We want to find the share of La replaced by Y at which the maximum zone-centre vibration frequency of La3NbO7 (Cmcm) comes to 832.7 cm⁻¹, to within 3.0 cm⁻¹, using MACE-MPA-0 calculations in MACE. The setup allows runs at 33.3, 50, 83.3 and 100 % only, and nothing in between.

Our first calculation was done at 33.3 %. It gives 802.8 cm⁻¹. The first run already used the setting at the end of the range, and its value came out too low. Only settings on one side remain, so the next run used 50 %, which gave 826.1 cm⁻¹. The last step went the right way but not far enough, so the next run is at 100 %, further on. It gives 865.5 cm⁻¹. The target is now bracketed by 50 % and 100 %. A run at 83.3 %, in between, gives 841.8 cm⁻¹. The search ends without a match. The target, 832.7 cm⁻¹, falls between the results for the neighbouring settings 50 % and 83.3 %, and both lie outside the tolerance. We report 50 %, with 826.1 cm⁻¹, as the closest. A linear interpolation suggests the target would be reached at about 64 %.